### LiScF4 (R-3m): finding the pressure that gives a chosen band gap

The task is to find the pressure that gives LiScF4 (R-3m) a band gap of 5.98 eV, to within 0.01 eV. The band gap is calculated with PBEsol in SIESTA 5.4.2. Only the settings 0, 2.5, 5 and 7.5 GPa can be computed.

We begin at 0 GPa. The result is 6.02 eV. With the first run at the edge of the range and its value too high, one side of the range is closed. The next run is at 2.5 GPa. Its value is 5.97 eV. With this result the target is met within the tolerance. In total the search took two runs.